## A wanted density for MgO (rock salt): finding the right share of Mg replaced by Cd

For MgO (rock salt), a density of 4.995 g/cm³ is wanted, with a tolerance of 0.200 g/cm³. The share of Mg replaced by Cd is changed from run to run, and the density is calculated each time with PBEsol in VASP 6.6.1. For this question, the settings at which runs can be carried out are 0, 25, 50, 75 and 100 %, and no others.

The first run is made at 50 %, and a value of 6.043 g/cm³ is obtained.

This value is too high. From a single run it cannot be told in which direction to go, so a second run is made at 0 %. It gives 3.588 g/cm³.

By a linear estimate through the last two points, about 29 % would be needed. The run is therefore made at 25 %, the nearest available setting, and gives 4.875 g/cm³.

The result is close enough to the target, 4.995 g/cm³, and no further runs are needed. In total, three runs were made.

The runs are collected in the following table in the order in which they were carried out.

| share replaced (%) | density (g/cm³) |
|---|---|
| 50 | 6.043 |
| 0 | 3.588 |
| 25 | 4.875 |